Here the question is which crystal among 12 crystals that contain tellurium reaches a density of 5.57 g/cm³, within 0.06 g/cm³. We calculate the density candidate by candidate with MACE-MPA-0 in MACE.

To guide the choice, the table below lists the mean atomic mass of each candidate, which is already known.

| candidate | structure | mean atomic mass (u) |
|---|---|---|
| RbLiTe2 | P6_3/mmc | 87 |
| SnBiSbTe4 | I-4m2 | 137 |
| Cr2NiTe4 | C2/m | 96 |
| Sn4TeO7 | Pmm2 | 60 |
| K2Pd3Te4 | Fddd | 101 |
| ZnCdHgTe3 | Cm | 127 |
| As2Te2O | P4/nmm | 84 |
| Zn4TeSe2O | P-42m | 70 |
| HfWTe2Se2 | P2/m | 129 |
| CdHgTeSe | R3m | 130 |
| GaAgTe2 | R3m | 108 |
| Sn2Pb2Te2SeS | Pm | 127 |

Among crystals that contain tellurium, earlier results show that the density is mostly higher when the mean atomic mass is higher, which gives us a sensible order in which to test the candidates. We start with Sn2Pb2Te2SeS, whose density comes out as 6.76 g/cm³. Since we are above the target, the next candidate should have a lower mean atomic mass. We choose K2Pd3Te4, whose mean atomic mass is 101 u, and get 5.48 g/cm³. A straight line through the last two results puts the target at a mean atomic mass of about 103 u. Nearest remaining: GaAgTe2 (108 u), which gives 5.54 g/cm³. This matches the target of 5.57 g/cm³, so the search stops after three runs.